The longitudinal speed of sound of crystals of four elements: a screening for a specified value

Among 14 crystals of four elements, a crystal with a longitudinal speed of sound of 8.434 km/s, within 0.200 km/s, is sought. Candidates are calculated one after another with PET-OMAD-S, using UPET. The candidates are listed below together with their mean atomic mass, which is known in advance.

| candidate | structure | mean atomic mass (u) |
|---|---|---|
| NbW2Si4Ge2 | C2/m | 80 |
| Si4GePb2C5 | Cm | 55 |
| Al2GaIn3As6 | P3m1 | 76 |
| LuYOs4Si4 | Cmmm | 114 |
| Hg4TeSe2S | P3m1 | 140 |
| Ga3In2As4P | R3m | 77 |
| AlTlAsP | P3m1 | 84 |
| ScHfCo4Si4 | Cmmm | 57 |
| Sc4Al3GaN8 | Pm | 28 |
| HfSiGeN4 | Pm | 48 |
| TiNbCN | I-4m2 | 42 |
| TaVWN3 | Amm2 | 76 |
| CuAg4AuSn6 | R-3 | 117 |
| TiNb2Mo3N6 | P3m1 | 50 |

For crystals of four elements, the longitudinal speed of sound is mostly lower where the mean atomic mass is higher, according to earlier results. This relation informs the selection.

The first crystal taken up is CuAg4AuSn6, and its longitudinal speed of sound is found to be 3.282 km/s. To bring the result up, a candidate with a lower mean atomic mass is needed. The next calculation is for TiNbCN, with a mean atomic mass of 42 u, and gives 8.516 km/s. This crystal is therefore the one sought, and the search ends here.